Searching over the biaxial strain in the (001) plane for a target minimum direct gap in SnO2 (C2)

Here the aim is to adjust the biaxial strain in the (001) plane until the minimum direct gap of SnO2 (C2) comes within 0.008 eV of 2.305 eV. Each run is a calculation with PBEsol in VASP 6.6.1. Only the settings -2, -1, 0, +1 and +2 % are available for the calculations.

To begin with, we try 0 %, and the result is 2.364 eV. The value is above the target, but one run alone does not show which way to move. A second run at -1 % yields 2.389 eV. Assuming a straight line through the two most recent points, we expect the target at about +2.4 %. The run at +2 %, the nearest available setting, gives 2.287 eV. The target lies between the results at 0 % and +2 %, so we next try +1 %, which lies between them. It gives 2.329 eV. This search finds no suitable setting. The target of 2.305 eV lies between the results of the neighbouring settings +1 % and +2 %, and both are outside the tolerance. The result of +2 %, 2.287 eV, is the closer one. If we draw a straight line between the two results, it reaches the target at about +1.6 %.